Using PBE in CP2K 2026.2, I search for the biaxial strain in the (0001) plane that gives Ga2O3 (R-3c) a minimum direct gap of 3.07 eV, with a tolerance of 0.03 eV. Before these calculations, I relaxed the crystal structures with PBEsol. In this workflow I am limited to the settings -2, -1, 0, +1 and +2 %.

I start at +2 %, which gives 2.51 eV. Because the first run, at the end of the range, gave a value that was too low, I could only move in one direction. I chose +1 % and obtained 2.77 eV.

Drawing a straight line through the last two points, I expect the target at about -0.2 %. The run at 0 %, the nearest setting, gives 2.94 eV. The straight line through the last two results crosses the target at about -0.8 %. At the nearest setting, -1 %, I get 3.06 eV. With that, the target is met and no further runs are needed.